We look for the strain along [010] under uniaxial stress that gives CoNiRu2Si8 (Cm) a transverse strain of 0.7 %, within 0.1 %. Each run is a PET-OMat-S calculation in UPET. Only the settings -2, -1, +1 and +2 % can be used for the runs.

First we calculate at −1 %. This gives 0.3 %.

With −2 % we get 0.7 %. We chose this setting because the last value was too low and a crystal that is stretched in one direction usually shrinks across it.

This lies within the tolerance. The search took two runs.